Among 10 crystals that contain arsenic, the task is to find a crystal whose density is 10.75 g/cm³ to within 0.20 g/cm³. The density is calculated with PET-OMat-S, in UPET, candidate by candidate.

The mean atomic mass of each candidate is already known and is listed below.

```json
[
  {"candidate": "Ga2AsN", "structure": "P3m1", "mean atomic mass (u)": 57.09},
  {"candidate": "Nb3AsP2", "structure": "C2", "mean atomic mass (u)": 69.26},
  {"candidate": "Ga4As3P", "structure": "Pmm2", "mean atomic mass (u)": 66.83},
  {"candidate": "Al4As2PN", "structure": "P-42m", "mean atomic mass (u)": 37.84},
  {"candidate": "AlGa4InAs6", "structure": "Cm", "mean atomic mass (u)": 72.52},
  {"candidate": "Ga3As2P", "structure": "I-4m2", "mean atomic mass (u)": 65.00},
  {"candidate": "Ga2BiAs", "structure": "P3m1", "mean atomic mass (u)": 105.84},
  {"candidate": "Pt3As", "structure": "I4/mmm", "mean atomic mass (u)": 165.04},
  {"candidate": "Al2Ga3SbAs4", "structure": "R3m", "mean atomic mass (u)": 68.46},
  {"candidate": "LaInAs", "structure": "I4_1md", "mean atomic mass (u)": 109.55}
]
```

The choice is guided by earlier results for crystals that contain arsenic: where the mean atomic mass is higher, the density is mostly higher too.

A first calculation, for Al4As2PN, gives 3.33 g/cm³. As the value is below the target, Ga2BiAs is chosen next for its higher mean atomic mass of 105.84 u. It yields 6.13 g/cm³. The result falls short, so a higher mean atomic mass is tried: Pt3As, at 165.04 u, gives 16.86 g/cm³. The last result is too high, so a crystal with a lower mean atomic mass comes next: LaInAs, at 109.55 u. It gives 6.38 g/cm³. Search closed without a match. On the results so far and the rule guiding the search, the wanted crystal should have a mean atomic mass between 109.55 u and 165.04 u, but none of the untried candidates falls within that range. The nearest result was that of LaInAs, at 6.38 g/cm³.